**How to set the biaxial strain in its plane so that VClO (single layer) reaches a chosen work function**

To find the biaxial strain in its plane that brings the work function of VClO (single layer) to 5.365 eV (within 0.010 eV), I ran a series of vdW-DF-C09 calculations with SIESTA 5.4.2. You can't pick an arbitrary value here. Runs are possible only at -2, -1, 0, +1 and +2 %.

A first calculation at 0 % comes out at 5.286 eV.

Too low, but a single run doesn't show the trend. A second run at +1 % gives 5.361 eV. That meets the target within the tolerance, and the search ends here.